We look for the biaxial strain in the (0001) plane that brings the strain normal to the plane of K6ZnTe4 (P6_3mc) to 2.118 %, with a tolerance of 0.200 %, using PBE calculations in VASP. The runs are restricted to -2, -1, +1 and +2 %, and no other settings can be used.

A first run at +2 % yields -2.174 %. The value so far is too low. Since a crystal that is stretched in a plane usually gets thinner across it, the next setting should be -1 %, which gives 1.046 %. From a straight line through the two most recent points, the target lies near -2.0 %. At -2 %, the nearest available setting, the result is 2.085 %. This is within the tolerance, so the search stops here.